## Finding the share of Si replaced by Ge at which Si (diamond) reaches a set longitudinal speed of sound

Aim of these runs: find the share of Si replaced by Ge at which the longitudinal speed of sound of Si (diamond) comes to 6.65 km/s within 0.20 km/s. Method: Tersoff, program: LAMMPS. My calculations are restricted to 0, 37.5, 62.5, 75 and 100 %, so the answer has to come from those runs.

Starting point: 62.5 %, giving 6.10 km/s.

The value is below the target, but one point is not enough to know which way to go. At 0 % I get 8.46 km/s.

The linear estimate from the last two runs is about 48 %. Nearest setting available: 37.5 %. Result: 6.78 km/s.

That is within the tolerance, so I stop here after three runs.

Below is each run from the steps above, kept in the order I carried them out.

```
share replaced (%)  longitudinal speed of sound (km/s)
62.5                                              6.10
0                                                 8.46
37.5                                              6.78
```